Which of 10 crystals of three elements reaches a minimum direct gap of 2.38 eV, within 0.10 eV? To answer this, I computed the minimum direct gap of one candidate at a time with PBE0 in PySCF. Before these calculations, I had relaxed all structures with PBEsol.

The mean atomic mass of each candidate is already known and is listed in the table below.

| candidate | structure | mean atomic mass (u) |
|---|---|---|
| ZnCdSe2 | P-4m2 | 83.9 |
| CdHgS2 | P-4m2 | 94.3 |
| AlAgS2 | I-42d | 49.7 |
| VGaC2 | P6_3mc | 36.2 |
| CuAgCl2 | P-4m2 | 60.6 |
| HgCdSe2 | P-4m2 | 117.7 |
| ZnCdTe2 | P-4m2 | 108.2 |
| K2AuP | Cmcm | 76.5 |
| K2AgBr3 | P-3m1 | 71.0 |
| Li2ICl | P3m1 | 44.1 |

Within crystals of three elements, earlier calculations show that the minimum direct gap mostly moves against the mean atomic mass, such that a higher mean atomic mass means a smaller minimum direct gap. The search followed this trend.

1. My first calculation was for K2AgBr3, giving 4.14 eV.
2. This is too high, so I turned to a crystal with a higher mean atomic mass: ZnCdTe2, whose mean atomic mass is 108.2 u. It gave 2.38 eV.

This matches the target of 2.38 eV within the tolerance, so the search ended here after two runs.